For PdPtSi (P-62m), we look for the biaxial strain in the (0001) plane at which the density comes to 12.468 g/cm³ within 0.005 g/cm³. All runs use PBE and are done in VASP 6.6.1. Runs can be done at -1.5, -1, -0.5 and 0 %, but not at any setting in between or beyond.

Our starting point is 0 %, which gives 12.405 g/cm³. The value we have is too low, and we know that stretching a crystal usually lowers its density. That points us to -1 %. This run gives 12.468 g/cm³. This result is close enough, so no further runs are needed.